# Which of the crystals that contain germanium has the wanted maximum zone-centre phonon frequency without LO shift?

The aim is to find, among 12 crystals that contain germanium, a crystal whose maximum zone-centre phonon frequency without LO shift is 730.3 cm⁻¹ within 10.0 cm⁻¹. We calculate one candidate after another, using rev-vdW-DF2 in CP2K.

Before starting, we gather the volumes per atom of the candidates from earlier calculations, as shown in the table below.

| candidate | structure | volume per atom (Å³) |
|---|---|---|
| GePb4C3 | Amm2 | 23.3 |
| GeSnO4 | Cmmm | 11.2 |
| TaGe2 | I4/mmm | 16.7 |
| SiGe | zinc blende | 22.0 |
| BaGe2 | CdI2 type | 28.6 |
| GePbP2 | I-42d | 24.5 |
| Au2Ge2Te5 | P-3m1 | 26.6 |
| GePb | zinc blende | 33.9 |
| GeSnP2 | I-42d | 23.5 |
| Rb2Ge2I3Cl3 | Pmmm | 35.9 |
| GaGe2SbTe5 | R3m | 30.3 |
| GeSb4Te7 | P-3m1 | 32.9 |

To choose the next candidate, we rely on a trend seen in earlier results for crystals that contain germanium: a larger volume per atom mostly comes with a lower maximum zone-centre phonon frequency without LO shift. Starting with TaGe2, we get 216.4 cm⁻¹. Too low, so we move to a smaller volume per atom and try GeSnO4 (11.2 Å³). Its result is 736.6 cm⁻¹. With this result inside the tolerance, the search has found its crystal after two runs.